**Reaching a target volume per atom in Ti4CN (I-4m2) by adjusting the biaxial strain in the (001) plane**

This section asks what biaxial strain in the (001) plane brings the volume per atom of Ti4CN (I-4m2) to 13.037 Å³. A tolerance of 0.020 Å³ applies, and the calculations use rSCAN in VASP 6.6.1. No settings other than -1, -0.5, 0, +0.5 and +1 % can be run.

At 0 %, the first calculation gives 12.943 Å³.

So far the value is too low. The relevant fact is that stretching a crystal usually gives it more volume. Accordingly, +0.5 % is tried next. Its result is 13.039 Å³. This meets the target of 13.037 Å³ within the tolerance. Two runs were needed in total.